## Progress on matching a set density among crystals of space group R-3m that contain carbon

We have been working through 10 crystals of space group R-3m that contain carbon to find one with a density of 12.6 g/cm³, within 0.3 g/cm³, by calculating the density of each candidate in turn with PBE in VASP. The table below gives the mean atomic mass of each candidate, which was known before the search began.

```
candidate	mean atomic mass (u)
Nb3Al4C6	35.3
Li4Tl2SeC	65.9
NbAlC2	36.0
Ti2C	35.9
Hf8C5	114.5
SrCN2	31.9
TaMoC2	75.2
TiWC2	63.9
Hf5Al2C3	98.2
Nb2GeC	67.6
```

Earlier results for crystals of space group R-3m that contain carbon show that those with a higher mean atomic mass mostly also have a higher density, and this was used to guide the choice of candidates. The first candidate was SrCN2, whose density came out as 3.0 g/cm³. As that fell short of the target, Hf8C5 followed, a crystal with a higher mean atomic mass (114.5 u), and it gave 12.4 g/cm³. This is the crystal that was sought, so the search ended here after two runs.